Screening crystals that contain oxygen by band gap

The task: find one of 9 crystals that contain oxygen whose band gap is 2.624 eV, within 0.200 eV. We calculate candidates one by one with PBE+D3(BJ) in Quantum ESPRESSO. We take the structures as relaxed with PBE. For all candidates the mean atomic mass is known in advance. Here it is:

| candidate | structure | mean atomic mass (u) |
|---|---|---|
| Bi6Sb2AsPCl2O8 | P1 | 90.11 |
| Na2CO3 | C2/m | 17.66 |
| SnSiO4 | Cc | 35.13 |
| Na2CuAgO4 | Amm2 | 35.17 |
| Bi3SbPClO4 | Cm | 87.91 |
| Mg2SnO4 | Pbam | 33.05 |
| SiO2 | rutile | 20.03 |
| CdO | zinc blende | 64.20 |
| KZn4SbO3 | P-6m2 | 52.26 |

We draw on earlier results for crystals that contain oxygen. In these, a higher mean atomic mass mostly means a smaller band gap. That steers the choice.

Bi6Sb2AsPCl2O8 goes first. It gives 1.007 eV. Below the target. Next comes KZn4SbO3, with a lower mean atomic mass of 52.26 u. It gives 0.000 eV. KZn4SbO3 breaks the rule of thumb. Its result moves away from the target. The mean atomic mass alone does not decide. We continue. We need a higher value, so we move to a lower mean atomic mass. Na2CO3 has 17.66 u and gives 3.874 eV. A straight line through the last two results puts the target at a mean atomic mass of about 28.82 u. Mg2SnO4 comes nearest among those left, with 33.05 u. It gives 2.753 eV. Mg2SnO4 meets the target with 2.753 eV. The search takes four runs.